**Finding the biaxial strain in the (001) plane at which AgPt2IrMo4 (Pmm2) reaches a given density**

We want to find the biaxial strain in the (001) plane that brings the density of AgPt2IrMo4 (Pmm2) to 14.606 g/cm³, with a tolerance of 0.020 g/cm³, using r2SCAN calculations in VASP 6.6.1. In this exercise the calculations can be carried out only at the settings -0.75, 0, +0.75 and +1.5 %, so the answer must be chosen from among these values.

At +1.5 %, the starting point, the result is 14.323 g/cm³. So far the value is too low. Since stretching a crystal usually lowers its density, the next setting should lie on the side that corrects this, and we therefore try +0.75 %, which gives 14.459 g/cm³. A straight line through the last two runs reaches the target at about −0.06 %. The nearest available setting is 0 %, and it gives 14.596 g/cm³. This falls within the tolerance, and with it the search ends after three runs in all.